The aim is to find, among 13 crystals that contain gallium, one whose formation energy comes to −1.08 eV/atom, within 0.03 eV/atom. I ran PET-MAD-S 1.6 in UPET 0.3.1 for one candidate at a time.

Each candidate's volume per atom is known from earlier calculations and is given in the following table.

| candidate | structure | volume per atom (Å³) |
|---|---|---|
| AlGaIn2S6 | Cm | 22.307 |
| AlGa2P3 | P6_3mc | 20.367 |
| GaAlP2 | P3m1 | 20.430 |
| YScGaN3 | P3m1 | 11.713 |
| YScGa2N4 | R-3m | 11.104 |
| Mg3GaN | Pm-3m | 15.468 |
| AlGa3Sb3P | Pmm2 | 26.638 |
| LaGaPt | P-62m | 21.966 |
| Ga4InAs3P2 | R3m | 22.873 |
| Ga2In3Sb4As | Cm | 31.067 |
| Ga3In2N5 | C2 | 12.913 |
| Th2Ga | I4/mcm | 27.327 |
| Al2Ga4SbN5 | Pm | 13.259 |

In my earlier results for crystals that contain gallium, those with a larger volume per atom mostly also have a higher formation energy. I used this to guide the choice, but only within crystals that contain gallium.

I calculated Ga3In2N5 first. The result was −0.42 eV/atom. Since the result was too high, the next candidate needed a smaller volume per atom. I chose YScGa2N4, with 11.104 Å³, and got −1.07 eV/atom. That matches the target of −1.08 eV/atom within the tolerance, which makes this crystal the one sought. The search took two runs.